## Solution: the biaxial strain in the (0001) plane needed for a given mean nearest-neighbour distance of CdTe (wurtzite)

Problem: find the biaxial strain in the (0001) plane for which the mean nearest-neighbour distance of CdTe (wurtzite) is 2.800 Å, within 0.001 Å. Method: calculations with PBEsol, carried out in VASP. Runs are possible at -0.8, 0, +0.8 and +1.6 % and at no other setting.

A first run is made at 0 %, and it gives 2.811 Å. The value so far is too high. Since stretching a crystal usually moves its atoms apart, the next setting to try is -0.8 %, which gives 2.800 Å. This meets the target of 2.800 Å within the tolerance, and the search ends.